We look among 13 crystals that contain cadmium for a transverse speed of sound of 2.33 km/s within 0.04 km/s, calculating one candidate after another with PET-OMat-S in UPET.

The table gives the known mean atomic mass for every candidate.

| candidate | mean atomic mass (u) |
|---|---|
| CdRhGe3 (I4mm) | 86.64 |
| TiCdCu2Te4 (I-42m) | 99.72 |
| ZnCdSn2As2P2 (P1) | 78.38 |
| CdSnAs2 (R-3m) | 95.24 |
| CdSnP2 (I-42d) | 73.27 |
| ZnCdW2O8 (P2) | 56.12 |
| MgCd5SeS5 (P31m) | 68.80 |
| ZnCd5SeS5 (P31m) | 72.23 |
| Cd5SeS4 (Cm) | 76.93 |
| CdAg2SnTe2Se2 (Aem2) | 107.50 |
| Mg3Zn2Cd3Se8 (Pm) | 73.29 |
| K2CdCl4 (I4/mmm) | 47.49 |
| Cd6HgTe7 (R3m) | 126.30 |

In earlier results for crystals that contain cadmium, mean atomic masses and transverse speeds of sound mostly move in opposite directions, a higher mean atomic mass going with a lower transverse speed of sound. This guides the choice.

For CdAg2SnTe2Se2, tried first, the transverse speed of sound comes out at 1.40 km/s. The result is too low. ZnCdW2O8, with the lower mean atomic mass of 56.12 u, follows and gives 2.33 km/s. This matches 2.33 km/s within the tolerance, so this crystal is the one looked for.